The task: among 11 crystals that contain gallium, find one with a minimum direct gap of 1.982 eV, within 0.100 eV. Each candidate takes an r2SCAN calculation in VASP, run one after another. We start from the formation energy values of the candidates, which come from earlier calculations:

```
candidate   structure  formation energy (eV/atom)
GaIn3Se4        I-42m                       -0.57
AlGaB2N4          R3m                       -0.88
Al3GaAs2P2         Pm                       -0.63
Sc3Ga2InN6         C2                       -1.10
Al4GaP5          Imm2                       -0.70
GaIn2N3         I-4m2                       -0.26
Al2Ga2GeO8       C2/m                       -2.54
Al2Ga3InN6         Pm                       -0.86
GaInAg2O4        C2/m                       -1.33
AlGa4InAs6       P3m1                       -0.44
GaIn4BN6           P3                       -0.20
```

We can use a trend from earlier results: in crystals that contain gallium, a higher formation energy usually comes with a smaller minimum direct gap.

1. We start with AlGaB2N4. Its minimum direct gap comes out as 4.070 eV.
2. That is too high, so the next crystal should have a higher formation energy: GaIn4BN6, with -0.20 eV/atom. It gives 0.611 eV.
3. Draw a straight line through the last two results: it reaches the target at a formation energy of about -0.47 eV/atom. Among those left, AlGa4InAs6 with -0.44 eV/atom is nearest. Its result is 0.538 eV.
4. This is a step in the wrong direction: AlGa4InAs6 breaks the rule of thumb. More than formation energy matters here, and we keep looking. Since the value is too low, the next candidate has a lower formation energy: Al2Ga3InN6 with -0.86 eV/atom, giving 1.889 eV.

This is the crystal we were looking for.